For SnSb2Te4 (single layer), the biaxial strain in its plane required for an ionisation energy of 5.22 eV within 0.02 eV is located by successive r2SCAN runs in the unnamed plane-wave code. Calculations are available only at the following settings: -1.5, 0, +1.5 and +3 %.

The search starts at 0 %, giving 4.97 eV.

The value falls short of the target, and the direction of change is not yet known. A run at -1.5 % gives 4.77 eV.

A straight line through the last two runs reaches the target at about +1.9 %. The nearest available setting, +1.5 %, gives 5.14 eV.

The last step moved toward the target but not far enough. The next run, at +3 %, gives 5.23 eV.

With this result inside the tolerance, the search concludes after four runs.